Tuning the volume per atom of NiSi2 (fluorite) by biaxial strain in the (001) plane

Target: a volume per atom of 12.758 Å³ for NiSi2 (fluorite), within 0.010 Å³. Parameter: biaxial strain in the (001) plane. Method: LDA in VASP. Only the settings -1.2, 0, +1.2 and +2.4 % can be run.

At 0 %, the calculated value is 12.851 Å³. The last value is too high. Because stretching a crystal usually gives it more volume, the search moves to -1.2 %. The result there is 12.760 Å³. The result is within the tolerance, so no further runs are needed. Total: two runs.